The aim of this experiment is to find the pressure at which CsNaS (P4/nmm) has a density of 3.561 g/cm³, with a tolerance of 0.010 g/cm³. The runs use PBEsol in SIESTA 5.4.2. We can perform runs at 0, 0.5, 1 and 1.5 GPa, but at no other settings.

A first calculation at 0.5 GPa returns 3.605 g/cm³.

The present result is too high, and pressure raises the density. This points to 0 GPa as the next setting. There the value comes out at 3.531 g/cm³.

The search ends without a match. Between 0 GPa and 0.5 GPa there is no further setting, and the target of 3.561 g/cm³ lies between their results. Neither is close enough. The nearer result belongs to 0 GPa, namely 3.531 g/cm³. Interpolating linearly, the target would be reached at about 0.20 GPa.